# Effect of strain along [001] under uniaxial stress on the transverse strain of Al3InAs4 (Cm)

We want the strain along [001] under uniaxial stress at which Al3InAs4 (Cm) has a transverse strain of −0.52 %, to within 0.05 %. The runs below use PBEsol in VASP 6.6.1. For this question, the choice is limited to -2, -1, +1 and +2 %, since those are the only settings at which runs are possible.

We start at −1 %. This gives 0.27 %.

The current value is too high, and a crystal that is stretched in one direction usually shrinks across it. This points to +1 % as the next setting. The run gives −0.26 %.

Fitting a straight line to the last two runs gives about +2.0 %. The nearest available setting, +2 %, yields −0.52 %.

That result is close enough to the target, and the search ends.